This example asks at which pressure the density of Mg2SnO4 (spinel) equals 5.143 g/cm³, to within 0.010 g/cm³. We answer it by calculations in CP2K 2026.2 with LDA. Calculations are available only at the following settings: 0, 2.5, 5 and 10 GPa.

We start at 0 GPa and obtain 4.997 g/cm³. The value so far is too low. Since pressure raises the density, the next setting should lie on the side this indicates, so we try 5 GPa. It gives 5.147 g/cm³. This is within the tolerance of the target, so the search ends here. By interpolation between the runs, we can estimate that exactly 5.143 g/cm³ is reached at about 4.87 GPa.